For GeO2 (rutile), I searched for the strain along [100] under uniaxial stress that brings the transverse strain to 0.447 % ± 0.040 %. All runs used rigid-ion Morse in LAMMPS. The available settings are limited to -1.6, -0.8, +0.8 and +1.6 %, and I have no runs at any other value.

I started at +0.8 % and obtained -0.214 %. So far the result is too low. It is known that a crystal that is stretched in one direction usually shrinks across it. On that basis I continued with -0.8 %, which gave 0.223 %. A straight line through the last two runs reaches the target at about -1.62 %. The nearest available setting is -1.6 %, which gave 0.451 %. The result lies within the tolerance of the target, so no further runs are needed.